## Search over strain along [001] under uniaxial stress for a wanted minimum direct gap of GaCuW2O8 (P2)

What strain along [001] under uniaxial stress brings the minimum direct gap of GaCuW2O8 (P2) to 0.842 eV, within 0.007 eV? This was settled by calculations with r2SCAN+D3(BJ), using the unnamed code. The settings at which runs are possible are limited to -3.6, -2.4, -1.2 and 0 %.

A value of 0.708 eV was obtained from the first run, at 0 %.

Since the first run already used an extreme setting and its value came out too low, the search could only continue in one direction. The next run was made at -2.4 %, which gave 0.786 eV.

The last two runs, joined by a straight line, reach the target at about -4.1 %. The run at -3.6 %, the nearest available setting, gave 0.838 eV.

With this result the target of 0.842 eV is reached within the tolerance, and the search was ended after three runs.